Finding the wanted elastic constant C11 among crystals of three elements

Among 13 crystals of three elements, I look for one with an elastic constant C11 of 122 GPa, within 6 GPa, calculating one candidate at a time with PET-OMAD-S in UPET.

We already have the volume per atom for every candidate from earlier calculations. They are:

```
candidate  structure  volume per atom (Å³)
Al2NiMo      Heusler                13.315
RbLuTe2         R-3m                35.202
Li7SbO6           R3                 9.253
Ti2Al5Mo      P4/mmm                15.338
LiZn2Al2      P4/nmm                17.340
GaIn2As3       I-4m2                26.352
CaFe2As2      I4/mmm                15.806
GaAlP2         I-42d                20.293
Al2SbP          P3m1                24.454
ScGaPd2      Heusler                15.572
InCu2Au        P-3m1                15.700
CaRh2Si2      I4/mmm                16.305
K4CdP2          R-3m                35.017
```

Among crystals of three elements, a larger volume per atom mostly goes with a lower elastic constant C11, according to earlier results. That guides which candidate I try. Al2NiMo goes first, at 204 GPa. That is too high, so I take a crystal with a larger volume per atom next: Al2SbP, whose volume per atom is 24.454 Å³. It gives 103 GPa. Going by a straight line through the last two results, the target lies near a volume per atom of 22.359 Å³. The closest remaining candidate is GaAlP2, at 20.293 Å³, which gives 120 GPa. That is within the tolerance, so this is the crystal the search was for.